### Locating the share of Co replaced by Ir at which Co (hcp) attains a given mean nearest-neighbour distance

We seek the share of Co replaced by Ir at which the mean nearest-neighbour distance of Co (hcp) equals 2.59 Å to within 0.01 Å. The calculations use MACE-MPA-0 as implemented in MACE. Runs are limited to 0, 25, 50, 75 and 100 %, and no intermediate settings are available.

A first calculation is made at 100 % and gives 2.73 Å.

A value that is too high at the outermost setting leaves only one direction for the search. The next run therefore used 75 %, and the value obtained was 2.66 Å.

A straight line through the last two runs reaches the target at about 50 %. The nearest available setting is 50 %, which gives 2.59 Å.

This lies within the tolerance, and the search is complete after three runs in total.